We look for the share of Hf replaced by Zr at which BaSrHf2O6 (Cmcm) has a Young's modulus of 201.8 GPa, within 1.0 GPa, and run MACE-MPA-0+D3(BJ) calculations in MACE to find it. We can run the calculations only at 0, 25, 75 and 100 %.

Our first run uses 75 % and returns 209.1 GPa.

The value is too high. With only one run we cannot tell the direction, so a second run at 25 % follows and gives 224.8 GPa.

A straight line through the last two points meets the target at roughly 98 %. At 100 %, the nearest setting, we get 201.6 GPa.

That is close enough to the target of 201.8 GPa, and the search ends.

The table gives the full list of runs in the order in which they were made.

| share replaced (%) | Young's modulus (GPa) |
|---|---|
| 75 | 209.1 |
| 25 | 224.8 |
| 100 | 201.6 |